Calculations with PBEsol in Quantum ESPRESSO are used to find out at which pressure the band gap of SiGeO4 (Cmmm) equals 3.353 eV, to within 0.010 eV. Runs are available only at the following settings: 0, 1.5, 3 and 6 GPa.

Starting at 0 GPa, the calculation returns 3.059 eV. With the first run at the edge of the available settings already too low, the search can only continue in one direction. It proceeds to 3 GPa, where the result is 3.208 eV. From the last two runs, a linear estimate puts the target at about 5.9 GPa. The run is made at 6 GPa, the nearest available setting, and gives 3.353 eV. This result is within the tolerance, so the search ends here.